Which biaxial strain in the (001) plane puts the band gap of Cs2GeCl6 (Fm-3m) where I want it

Question for this entry: at which biaxial strain in the (001) plane does the band gap of Cs2GeCl6 (Fm-3m) come to 4.18 eV (within 0.01 eV)? I answer it with PBE0@PBE runs in GPAW. Before these runs, the structures were relaxed with PBEsol. I can only run the calculations at -2.25, -1.5, -0.75 and 0 %.

Starting at 0 %, I get 4.27 eV.

My starting point was already at the end of the range, and the result there was too high. That leaves only one direction to go, so the next run was -0.75 %, which gave 4.23 eV.

Drawing a straight line through the last two points puts the target near -1.69 %. At -1.5 %, the nearest available, the result is 4.18 eV.

Close enough to 4.18 eV. Search done.